**Finding the biaxial strain in the (001) plane that gives ZrHfO4 (P-4m2) a target mean nearest-neighbour distance**

The task is to find the biaxial strain in the (001) plane that gives ZrHfO4 (P-4m2) a mean nearest-neighbour distance of 2.0901 Å, to within 0.0007 Å. The runs use SevenNet-0+D3(BJ) in SevenNet. Calculations are available only at the following settings: 0, +0.5, +1 and +1.5 %.

A first calculation at +1.5 % yields 2.0945 Å.

So far the result is too high. It is known that stretching a crystal usually moves its atoms apart. The search therefore continues with +0.5 % and obtains 2.0855 Å.

A straight line through the last two runs reaches the target at about +1.01 %. The nearest available setting is +1 %, which gives 2.0899 Å.

The search is complete, since the result now meets the target of 2.0901 Å within the tolerance. It used three runs.

Each run mentioned so far appears in the table below, listed in the order of calculation.

```
strain (%)  mean nearest-neighbour distance (Å)
1.5                                      2.0945
0.5                                      2.0855
1                                        2.0899
```